## Searching for a wanted ionisation energy across films with (110) faces

Our goal is a crystal with an ionisation energy of 4.8 eV, within 0.1 eV, chosen from 14 films with (110) faces. The calculations use PBE in GPAW 26.7.0, and we run them for one candidate at a time.

For each candidate, the band gap is already known from earlier calculations. The table that follows lists them.

\begin{tabular}{lrrr}
\hline
candidate & crystal structure & film & band gap (eV) \\
\hline
SnS2(110) & Fd-3m & 10.5 Å & 0.84 \\
AlP(110) & zinc blende & 11.7 Å & 1.28 \\
Na2BrF(110) & P4/mmm & 5.6 Å & 4.70 \\
Ba2ZnMoO6(110) & Fm-3m & 11.6 Å & 1.90 \\
CuBr(110) & zinc blende & 6.1 Å & 1.16 \\
NaC(110) & I4\_1/acd & 9.6 Å & 3.35 \\
KCl(110) & rock salt & 13.5 Å & 4.34 \\
Sn(110) & diamond & 7.0 Å, H-capped & 0.71 \\
NaAlAsI(110) & Fmmm & 8.8 Å & 0.66 \\
TaBiO4(110) & I4\_1/amd & 10.6 Å & 3.01 \\
SrS(110) & rock salt & 6.4 Å & 1.35 \\
ZnS(110) & zinc blende & 7.7 Å & 2.41 \\
Al3PN2(110) & Cmc2\_1 & 15.1 Å & 2.37 \\
NaBr(110) & rock salt & 8.5 Å & 3.67 \\
\hline
\end{tabular}

Earlier results for films with (110) faces show that those with a larger band gap mostly have a higher ionisation energy as well. We can use this to guide our choice among the candidates.

The first candidate is TaBiO4(110). Its ionisation energy comes out as 7.4 eV.

Since the value exceeds the target, the next candidate should have a smaller band gap. The calculation for NaAlAsI(110), whose band gap is 0.66 eV, gives 4.4 eV.

If we draw a straight line through the last two results, it reaches the target at a band gap of roughly 0.97 eV. The closest remaining candidate is SnS2(110) (0.84 eV), which gives 5.8 eV.

To bring the value down, a crystal with a smaller band gap is needed. Sn(110), with a band gap of 0.71 eV, gives 4.7 eV.

This matches the target of 4.8 eV, so this crystal is the one we were looking for. The search took four runs.